**Matching a target mean nearest-neighbour distance within crystals of space group C222**

Find one of 17 crystals of space group C222 whose mean nearest-neighbour distance is 2.3946 Å, within 0.0300 Å. You compute the candidates one after another using MACE-MPA-0 in MACE. The table gives the mean atomic mass, already known, for every candidate.

```
candidate   mean atomic mass (u)
AlGa2P3                    43.23
TaNb2Ge6                   89.17
Ti3NbO8                    30.37
Al8Cu2PtRh                 53.41
Al8CoCu2Pt                 49.75
HfTi2GeO8                  39.57
ZrHf2TiS8                  62.71
ZrTi3S8                    40.94
AuPdSn4Sb4                126.53
Nb2MnSi6                   45.47
Ti3TaSi8                   45.77
ZrTi2O6                    31.44
Nb2MoSi6                   50.03
WMo2Si6                    60.47
Zr2HfGeS8                  57.50
Ti2NbAl6                   38.95
Y2FeCo3B4                  45.37
```

Earlier results for crystals of space group C222 show that a higher mean atomic mass mostly goes with a larger mean nearest-neighbour distance. We use this to choose the next candidate.

HfTi2GeO8 comes first, with a mean nearest-neighbour distance of 1.9406 Å. Since the value falls short of the target, TaNb2Ge6 comes next, with a higher mean atomic mass of 89.17 u. It gives 2.6978 Å. A straight line through the two latest results reaches the target at a mean atomic mass of about 69.31 u. The best match left is ZrHf2TiS8 (62.71 u), and it yields 2.4667 Å. From a linear estimate, the target sits at a mean atomic mass of about 54.45 u. Al8Cu2PtRh, with 53.41 u, is the nearest candidate left and gives 2.5682 Å. The rule of thumb fails for Al8Cu2PtRh, whose result lies further from the target. Other factors besides the mean atomic mass matter, and the search continues. To bring the value down, you take ZrTi3S8, with a lower mean atomic mass (40.94 u), and obtain 2.4142 Å. That matches the target of 2.3946 Å, and the search ends after five runs.